Adjusting biaxial strain in the (0001) plane to reach a target density in Sc2AlGaO6 (P-6m2)

To find the biaxial strain in the (0001) plane that gives Sc2AlGaO6 (P-6m2) a density of 4.466 g/cm³ (within 0.009 g/cm³), we ran a series of PBEsol calculations in Quantum ESPRESSO. Keep in mind that the calculations are available at -3.6, -2.4, -1.2 and 0 % and at no other settings.

The first run, at 0 %, gives 4.408 g/cm³. The current value is too low, and stretching a crystal usually lowers its density. This points to −1.2 % as the next setting. The run gives 4.464 g/cm³. That meets the target within the tolerance, which ends the search after two runs.